For OsSb2 (Pnnm), the uniaxial stress depends on the strain along [100] under uniaxial stress. The aim is a uniaxial stress of 1.98 GPa, within 0.40 GPa. We calculate it with PBEsol in VASP. Calculations are available only at the following settings: -2, -1, +1 and +2 %.

At −1 %, the starting point, the value is −2.13 GPa. The current value is too low. We recall that more stretching needs more tensile stress. This points to +1 % as the next setting, and the calculation gives 2.11 GPa. The result is close enough to 1.98 GPa. The search is complete after two runs. By interpolation, the setting for exactly 1.98 GPa is about +0.94 %.